**Finding the pressure that gives Cs2CuAsBr6 (P4/mmm) a chosen density**

For Cs2CuAsBr6 (P4/mmm), the density should reach 4.862 g/cm³, within 0.030 g/cm³. The task is to find the pressure at which this happens. Each run is a PBEsol calculation in CP2K. The calculations can only be done at 0, 1.5, 3 and 6 GPa.

The search begins at 6 GPa. Here the result is 5.549 g/cm³.

So far the result is too high. Since pressure raises the density, the next setting should be 3 GPa. The run with 3 GPa gives 5.245 g/cm³.

A straight line through the last two runs reaches the target at about -0.8 GPa. The nearest available setting is 0 GPa. It gives 4.854 g/cm³.

The result matches 4.862 g/cm³ within the tolerance. So the search stops after three runs.